Among 10 crystals of three elements, one with a minimum direct gap of 2.88 eV, within 0.10 eV, is sought. Candidates are calculated one at a time with LDA in Quantum ESPRESSO 7.5. All structures used here had previously been relaxed with r2SCAN. Already known for each candidate is the mean atomic mass, listed as follows.

```
candidate,mean atomic mass (u)
NbSbO4 (Pna2_1),46.4
MgSc2O4 (I4/mmm),25.5
Y2Al3N5 (Immm),32.9
Y2Ti2O7 (Fd-3m),35.0
Pb3Se2S (P-3m1),135.3
ZnHgS2 (P6_3mc),82.5
Al3Ga2As5 (R3m),59.5
K2PtF6 (P-3m1),43.0
ZrGeO4 (I4_1/a),38.0
Hf3SnO8 (P-4m2),65.2
```

For crystals of three elements, earlier results show that a higher mean atomic mass mostly goes with a smaller minimum direct gap, and this guides the choice. First, ZnHgS2 is calculated, giving 0.18 eV. This result is too low, so a crystal with a lower mean atomic mass is taken next: MgSc2O4, with a mean atomic mass of 25.5 u. It gives 2.98 eV. This crystal matches the target, and the search ends here.